## The pressure at which ScNbO4 (P-4m2) reaches a given density

Let us ask at what pressure the density of ScNbO4 (P-4m2) equals 5.624 g/cm³, allowing a tolerance of 0.020 g/cm³. The answer comes from calculations with PBE, made in GPAW 26.7.0. Calculations are available only at the following settings: 0, 4, 8 and 16 GPa.

We begin at 0 GPa and obtain 5.186 g/cm³. It helps here to recall that pressure raises the density. The value obtained so far is too low, so the next run uses 4 GPa, on the side this indicates, and yields 5.310 g/cm³. Drawing a straight line through the last two results, we expect the target at about 14.1 GPa. The closest setting we can use is 16 GPa. It gives 5.622 g/cm³. The target of 5.624 g/cm³ is thus met within the tolerance, and the search ends.